I look for a band gap of 0.598 eV, within 0.100 eV, among 14 crystals of space group R-3. The calculations are done with PBEsol in GPAW 26.7.0, one crystal at a time. From earlier calculations I already know the formation energy of each candidate:

```
candidate  formation energy (eV/atom)
Y2ScAlO6                       -3.472
MgMnO3                         -2.163
BaSbO3                         -2.099
Cu2WSnO6                       -1.391
AlAgGe2O6                      -1.741
Ti3VS6                         -1.423
TaAl10Co                       -0.140
La4Ti3O12                      -3.418
Ti3CN                          -1.172
Al6Ag                          -0.008
AgBiO3                         -0.611
CaY2FeO6                       -2.740
CdPtH6                          0.041
CaHgC2O6                       -1.686
```

Earlier results for crystals of space group R-3 show that those with a higher formation energy mostly have a smaller band gap. I use this to guide my choice.

The first candidate is AlAgGe2O6. It gives 1.871 eV.

Since the value lies above the target, I choose a crystal with a higher formation energy. This is AgBiO3 (-0.611 eV/atom), which gives 0.000 eV.

Drawing a straight line through the two latest points, I expect the target at a formation energy of about -0.972 eV/atom. I take Ti3CN, at -1.172 eV/atom, the nearest one left, and obtain 0.000 eV.

That is too low, so I turn to a crystal with a lower formation energy: CaHgC2O6, at -1.686 eV/atom. It gives 2.176 eV.

A straight line through the last two results puts the target at a formation energy of about -1.313 eV/atom. Of the crystals left, Cu2WSnO6 comes nearest, at -1.391 eV/atom, and it gives 0.640 eV.

This is near enough to 0.598 eV, and I take this crystal as the one sought.